**The band gap of films with (100) faces that contain sulfur: looking for a match**

Here, 11 films with (100) faces that contain sulfur are candidates for a band gap of 2.12 eV, with a tolerance of 0.06 eV. Their band gaps are calculated singly with r2SCAN, run in VASP, until one fits. Earlier calculations provide the mean nearest-neighbour distance of each candidate, as listed below.

```
candidate        crystal structure    film  mean nearest-neighbour distance (Å)
Li2GePbS4(100)               I-42m  16.2 Å                                 2.37
InCd2CuS4(100)               I-42m  14.1 Å                                 2.39
Cs2S3(100)                  Cmc2_1  15.1 Å                                 2.63
Cd5TeSe2S2(100)              I-4m2   4.3 Å                                 2.55
SnPbTeS(100)                  Pmmn   8.7 Å                                 2.74
Pb2SeS(100)                 P4/nmm   6.4 Å                                 2.70
Pb5SeS4(100)                  C2/m   6.2 Å                                 2.73
Mg2SeS(100)                   Pmmn   7.5 Å                                 2.47
SrAgSF(100)                 P4/nmm   4.0 Å                                 2.46
MgCd2S3(100)                Pmn2_1   6.1 Å                                 2.44
Cd2SeS(100)                 Pmn2_1   6.4 Å                                 2.52
```

Among films with (100) faces that contain sulfur, previous calculations indicate that a larger mean nearest-neighbour distance usually goes with a smaller band gap. This trend informs which candidate to examine next.

Calculated first, SnPbTeS(100) has a band gap of 0.67 eV.

The result falls short of the target, and the search turns to a smaller mean nearest-neighbour distance. The choice is MgCd2S3(100), at 2.44 Å, which yields 2.65 eV.

Linear estimation gives a mean nearest-neighbour distance of about 2.52 Å for the target. Among the candidates left, Cd2SeS(100) lies nearest at 2.52 Å, and its result is 2.01 eV.

A linear estimate from the last two results gives a mean nearest-neighbour distance of about 2.51 Å. Mg2SeS(100) is nearest among those left. Its mean nearest-neighbour distance is 2.47 Å, and it gives 2.14 eV.

The result identifies this crystal as the one sought, which concludes the search.